The task was to find the pressure that brought the density of MgZn2O3 (Imm2) to 4.59 g/cm³, within 0.03 g/cm³. Calculations were done with PBE in VASP. The search was limited to the settings for which runs were possible, namely 0, 5, 10, 15 and 20 GPa.

Starting at 15 GPa, we obtained 5.03 g/cm³.

The value was too high. Since pressure raises the density, the next run used 5 GPa, which gave 4.74 g/cm³.

Following a straight line through the previous two runs to about −0.2 GPa, we ran at the nearest setting, 0 GPa, and obtained 4.57 g/cm³.

This was within the tolerance, and the search ended after three runs.

For reference, the table gives every run in the order it was made.

| pressure (GPa) | density (g/cm³) |
|---|---|
| 15 | 5.03 |
| 5 | 4.74 |
| 0 | 4.57 |